To settle which biaxial strain in the (0001) plane yields a volume per atom of 27.49 Å³ for GaAuTeSe (R3m), within 0.03 Å³, a series of PBEsol calculations was run in Quantum ESPRESSO. Runs are available at -0.5, 0, +0.5 and +1 % and at no other settings.

Starting at 0 %, the calculation returns 27.14 Å³.
So far the result is too low. Physics offers a guide here: stretching a crystal usually gives it more volume. Following that hint, the next run uses +1 % and yields 27.50 Å³.
That is within the tolerance, so the search ends there, after two runs.
Judging by interpolation between the runs, exactly 27.49 Å³ lies at around +0.972 %.